The task is to find the pressure that brings the volume per atom of PbS (rock salt) to 25.67 Å³, within 0.10 Å³. Each run is a calculation with r2SCAN in VASP. The choice of setting is limited. A run can be made at 0, 1.5, 3 and 4.5 GPa only.

We begin at 0 GPa. The result is 26.66 Å³. The current value is too high. We recall that pressure lowers the volume per atom. This points to 3 GPa as the next setting, and the calculation gives 25.44 Å³. Between 0 GPa and 3 GPa the value must pass the target. The setting 1.5 GPa lies in that interval. It gives 26.02 Å³. The target of 25.67 Å³ falls between the results of 1.5 GPa and 3 GPa, which are adjacent settings. Both miss the tolerance. We therefore report 3 GPa as the closest, with 25.44 Å³. A linear estimate gives about 2.4 GPa for the target.